### Search over pressure for a target density in N2O (Pnma)

At which pressure does the density of N2O (Pnma) come to 1.75 g/cm³, within 0.03 g/cm³? Calculations with PBEsol+D3(BJ) in Quantum ESPRESSO are used to answer this. The available settings were limited to 0, 1, 2 and 4 GPa.

The search begins at 0 GPa, with a result of 1.55 g/cm³. It is known that pressure raises the density. With the current value too low, this points to 2 GPa, and the result there is 1.90 g/cm³. Drawing a straight line through the last two results puts the target at about 1.1 GPa. Of the available settings, 1 GPa is nearest, and it gives 1.77 g/cm³. This is within the tolerance, and the search ends after three runs.